**Setting the uniaxial stress of SiGe (Ama2) by varying the strain along [100] under uniaxial stress**

Sought: the strain along [100] under uniaxial stress that brings the uniaxial stress of SiGe (Ama2) to -2.265 GPa, within 0.200 GPa. Each run uses PBEsol in GPAW 26.7.0. The available settings are -1.6, -0.8, +0.8 and +1.6 %. No other setting can be run.

First, +0.8 %: the run gives 1.122 GPa. It is known that more stretching needs more tensile stress. Because the current value is too high, the next run used -0.8 % and obtained -1.163 GPa.

The last two runs, joined by a straight line, point to about -1.57 %. At -1.6 %, the nearest available setting, the result is -2.372 GPa. This is within the tolerance. The search is complete after three runs.